For InAgSe2 (I-42d), we search for the thickness of a film with (110) faces that brings the electron affinity to 3.8 eV, allowing a deviation of 0.1 eV. All runs use LAK in VASP 6.6.1. Before these calculations, the structures were relaxed with a different method, PBE. Only the following settings are available for runs: 4.4, 6.6, 8.8 and 10.9 Å.

Starting at 8.8 Å, we find 4.4 eV. The first value lies above the target. To learn which way to move, we add a run at 6.6 Å, giving 4.2 eV. The last step went the right way but not far enough, so we go further, to 4.4 Å. This gives 3.9 eV. This result is close enough to the target of 3.8 eV, and we stop here after three runs.